Worked exercise: setting the mean nearest-neighbour distance of CoCu (R-3m) through the thickness of a film with (11-20) faces

We wanted to find the thickness of a film with (11-20) faces at which the mean nearest-neighbour distance of CoCu (R-3m) came to 2.423 Å, within 0.001 Å, and answered this with MEAM calculations in LAMMPS. The available settings were 4.9, 6.2, 7.4 and 8.6 Å, and no calculations were made between or beyond them.

The first run, at 6.2 Å, gave 2.438 Å. The value was too high. Since one run could not tell us the direction, we tried 4.9 Å next and obtained 2.423 Å. This fell within the tolerance, so the search was complete after two runs.